## A search among sheets that contain oxygen for a prescribed minimum direct gap

Calculations with PBE in the unnamed code are used to identify which of 11 sheets that contain oxygen has a minimum direct gap of 1.086 eV, within 0.070 eV. The candidates are treated one at a time.

Values of the mean nearest-neighbour distance, known from earlier calculations, are tabulated below for all candidates.

```
candidate  mean nearest-neighbour distance (Å)
Ba5SnO6                                  2.405
Bi2Te2O                                  2.749
Bi2S2O                                   2.519
ZnPb2O3                                  2.181
Cd5SnO6                                  2.199
WMoO6                                    1.779
SnPb5O6                                  2.292
Sr5SnO6                                  2.319
Bi4Te3O3                                 2.574
Au2SO4                                   1.661
La2Se2O                                  2.657
```

For sheets that contain oxygen, earlier results indicate that the minimum direct gap is mostly smaller where the mean nearest-neighbour distance is larger. The choice of the next candidate follows this. A first calculation for WMoO6 yields 2.303 eV. Since the value is too high, a candidate with a larger mean nearest-neighbour distance follows, namely Sr5SnO6 with 2.319 Å. The calculation gives 1.083 eV. This identifies the crystal sought, after two runs.